Which of 10 crystals of space group R-3c has a minimum direct gap of 2.095 eV, within 0.200 eV? We calculate the minimum direct gap with SCAN in VASP, one candidate at a time. The calculations start from crystal structures that PBE has already relaxed.

Below we list the mean atomic mass of the candidates, known beforehand.

```
candidate  mean atomic mass (u)
Sr4HfO6                    56.8
Al2O3                      20.4
Y2O3                       45.2
Ga2O3                      37.5
KBiO3                      59.2
AgNO3                      34.0
HfPb4O6                   100.3
Ba4HfO6                    74.9
MgCO3                      16.9
YAlO3                      32.8
```

For crystals of space group R-3c, earlier results link a higher mean atomic mass to a smaller minimum direct gap in most cases. We let this steer the search.

1. For Ba4HfO6, our first candidate, the minimum direct gap is 3.436 eV.
2. The value is too high. Next comes HfPb4O6, whose mean atomic mass of 100.3 u is higher, and it gives 1.910 eV.

That value matches the target, 2.095 eV, and the search ends after two runs.